The lattice parameter a of crystals of space group P4/m and the search for a target value

Which of 13 crystals of space group P4/m has a lattice parameter a of 7.63 Å, within 0.10 Å? To find out, the lattice parameter a is calculated with PBE in the unnamed code for one candidate at a time.

Before the search begins, the mean atomic mass is known for all candidates. The values are listed below.

| candidate | mean atomic mass (u) |
|---|---|
| Li4GaNi5 | 39.1 |
| Na2TaNbO6 | 41.6 |
| Ga3Mo2 | 80.2 |
| Mg4GaNi5 | 46.0 |
| La4InSi4Sn | 90.2 |
| Ga3W2 | 115.4 |
| Rb4BrClF2 | 61.9 |
| Li2TaNbO6 | 38.4 |
| GaNi5Hg4 | 116.6 |
| La4InGe4Sn | 108.0 |
| Sr4ZrSn3O12 | 49.5 |
| La4InSnPb4 | 161.8 |
| Sr4Zr3SnO12 | 46.7 |

The search is guided by a trend seen in earlier results for crystals of space group P4/m, namely that those with a higher mean atomic mass mostly also have a larger lattice parameter a.

1. We begin with Li4GaNi5, whose lattice parameter a comes out at 6.20 Å.
2. This is too low, so the next candidate should have a higher mean atomic mass. We take La4InSi4Sn, with a mean atomic mass of 90.2 u, and obtain 7.57 Å.

This is close enough to the target of 7.63 Å, so this is the crystal we set out to find.